### Sr3TiRuO7 (I4mm): finding the right biaxial strain in the (110) plane for a target density

This search looks for the biaxial strain in the (110) plane that brings the density of Sr3TiRuO7 (I4mm) to 5.82 g/cm³ (tolerance 0.02 g/cm³). Calculations use PBEsol in Quantum ESPRESSO. The available settings are limited to -4.5, -3, -1.5 and 0 %, and the answer must be sought among these.

First run at 0 %: 5.70 g/cm³. -1.5 % is the next setting to try, since the current value is too low and stretching a crystal usually lowers its density. It comes out at 5.81 g/cm³. Close enough to 5.82 g/cm³, so we're done.